Calculations with PET-OMat-S in UPET 0.3.1 are made, one candidate after another, to find which of 15 crystals that contain copper reaches a mean nearest-neighbour distance of 2.473 Å within 0.020 Å.

The following table gives the mean atomic mass of every candidate, which is available beforehand:

```
candidate              mean atomic mass (u)
CuAgAu2Sn2 (Immm)                    133.80
CuAg (Pmmn)                           85.71
InCu4 (P-6m2)                         73.80
CeCuBi (half-Heusler)                137.55
In2Co3Cu3Bi2 (Pmm2)                  101.50
Co2Ni3Cu2 (Cm)                        60.15
ZnGa2CdCu2S6 (P1)                     53.06
Ti2Cu5AgMo2 (P4mm)                    71.32
NiCuPt (P3m1)                        105.77
Al7Cu3Ir2Ru2 (P4mm)                   69.01
Ta2CoCu (P4/mmm)                     121.09
Mg2Cu (Fddd)                          37.39
MgZnCuO3 (P3m1)                       33.54
NiCu3 (Pmmm)                          62.33
Mn2FeCuSb2 (R3m)                      78.80
```

Among crystals that contain copper, a higher mean atomic mass has generally gone together with a larger mean nearest-neighbour distance in earlier results, and the search makes use of this.

1. The first candidate is NiCu3, for which the mean nearest-neighbour distance comes out as 2.515 Å.
2. Since the value is too high, Co2Ni3Cu2 is calculated next, its mean atomic mass (60.15 u) being lower. The result is 2.460 Å.

This crystal therefore meets the requirement, and the search ends.